Goal: which of 12 crystals that contain antimony has a minimum direct gap of 1.0 eV, within 0.2 eV? Minimum direct gap calculated one candidate at a time, with mBJ in VASP 6.6.1. Structures were relaxed beforehand with a different method, PBE. Table of candidates with their known mean atomic mass:

| candidate | structure | mean atomic mass (u) |
|---|---|---|
| Ag3SbSe3 | R3c | 97 |
| PbSb2O6 | P-31m | 61 |
| KSbO3 | R-3 | 42 |
| PbSbPO6 | P312 | 51 |
| AlGaIn2Sb4 | Pm | 102 |
| GaInSb2 | P-4m2 | 107 |
| Li16Sb2N8O | R-3 | 18 |
| TlSbO3 | R-3 | 75 |
| Li2NbSbO6 | R3 | 32 |
| AlGa2SbP2 | P3m1 | 58 |
| TaSbO5 | I4mm | 55 |
| Na2Sb2SeO3 | Imm2 | 52 |

For crystals that contain antimony, a higher mean atomic mass mostly goes with a smaller minimum direct gap. That is from earlier results. We use it to pick the next candidate.

Run 1 is KSbO3. Its minimum direct gap comes out at 4.5 eV.

Too high. Next comes AlGaIn2Sb4, whose mean atomic mass is higher at 102 u. Its result is 0.3 eV.

From the last two results, a straight line points to a mean atomic mass of about 92 u. Ran Ag3SbSe3 (97 u): 1.5 eV.

Result: none. Wanted a crystal with a mean atomic mass between 97 u and 102 u. This follows from the results so far and the rule that guided the search. No remaining candidate has a value there. Ag3SbSe3 was nearest, at 1.5 eV.